Searching crystals of space group Ia-3 for a wanted volume per atom

Suppose we want a crystal with a volume per atom of 12.92 Å³, give or take 0.50 Å³, among 11 crystals of space group Ia-3. We calculate the volume per atom of the candidates one by one with PBEsol, using the unnamed plane-wave code.

The table below gives the known mean atomic mass of each candidate.

| candidate | mean atomic mass (u) |
|---|---|
| Be3P2 | 18 |
| Y2O3 | 45 |
| Cd3P2 | 80 |
| V2O3 | 30 |
| Hg3P2 | 133 |
| Gd2O3 | 72 |
| Ge | 73 |
| Si | 28 |
| Mg3P2 | 27 |
| In2O3 | 56 |
| Ga2O3 | 37 |

Among crystals of space group Ia-3, earlier results show that the volume per atom is mostly larger when the mean atomic mass is higher. This guided which candidate we tried.

1. First we calculate Si, which gives 18.01 Å³.
2. That is too high. The next candidate should have a lower mean atomic mass, so we choose Be3P2, with 18 u, and obtain 13.00 Å³.

We can stop here, since Be3P2, at 13.00 Å³, is close enough to 12.92 Å³. The search took two runs.